Finding the biaxial strain in the (001) plane that gives Sr2HfTiO6 (P4/m) the strain normal to the plane I want

Which biaxial strain in the (001) plane brings the strain normal to the plane of Sr2HfTiO6 (P4/m) to -0.428 %, within 0.100 %, can be answered with MACE-MPA-0 calculations in MACE, and that is what was done here. We can run the calculation at -1.5, -0.75, +0.75 and +1.5 % and at no other setting.

Starting at -1.5 %, the calculation yields 1.004 %. The value so far is too high, and since a crystal that is stretched in a plane usually gets thinner across it, the next setting to try is +0.75 %, which gives -0.466 %. That meets the target within the tolerance, so we can stop here.